Search for the shear strain between [1-100] and [11-20] that brings the mean nearest-neighbour distance of Ti5TaSi2C4 (P-3m1) to 2.177 Å, within 0.001 Å. The values are calculated with LDA in GPAW. The calculations can be done at 0, +2.25, +4.5 and +6.75 % and at no other setting.

At +4.5 %, the first run gives 2.168 Å. This is too low. One run does not show the direction. A second run at 0 % gives 2.186 Å.

From the last two runs, a straight line puts the target at about +2.2 %. At +2.25 % the value is 2.176 Å. The target was 2.177 Å. This result is within the tolerance, so the search ends.